## Matching a wanted effective hole mass within a set of crystals that contain tantalum

In this section, 9 crystals that contain tantalum were searched for one with an effective hole mass of 1.74 mₑ to within 0.07 mₑ. The runs were made one after another with mBJ in VASP 6.6.1. The calculations started from structures that had already been relaxed with r2SCAN.

The table below lists the minimum direct gap of the candidates, taken from earlier calculations.

```
candidate     structure  minimum direct gap (eV)
TaBiO4             Cmmm                     2.86
LuYTa2O8             C2                     5.44
TaInO4             Cmmm                     4.05
TaPb2BiO6          Pmm2                     2.72
Sr2TaAlO6        P4/mmm                     2.89
TaIrGe     half-Heusler                     1.83
Ba2ScTaO6        P4/mmm                     2.48
YTaNbAlO8            P2                     4.32
TaBiO4            P-4m2                     2.36
```

Previous results had indicated that, among crystals that contain tantalum, a larger minimum direct gap usually meant a larger effective hole mass, and candidates were chosen with this in view. Starting with YTaNbAlO8, the calculation gave 2.33 mₑ. The value lay above the target. The next candidate therefore had a smaller minimum direct gap: TaBiO4 (Cmmm), with 2.86 eV, which gave 0.47 mₑ. A straight line through the last two results put the target at a minimum direct gap of about 3.86 eV. Of the candidates left, TaInO4 came nearest, at 4.05 eV, and it gave 2.25 mₑ. Since the result was too high, the search moved to Sr2TaAlO6, a crystal with a smaller minimum direct gap of 2.89 eV. Its value was 1.45 mₑ. The search concluded after four runs without identifying the crystal. The interval from 2.89 eV to 4.05 eV was where its minimum direct gap should have fallen, as judged from the results and the rule that had directed the search. None of the untried candidates had a value in that range. The closest value recorded was 1.45 mₑ, belonging to Sr2TaAlO6.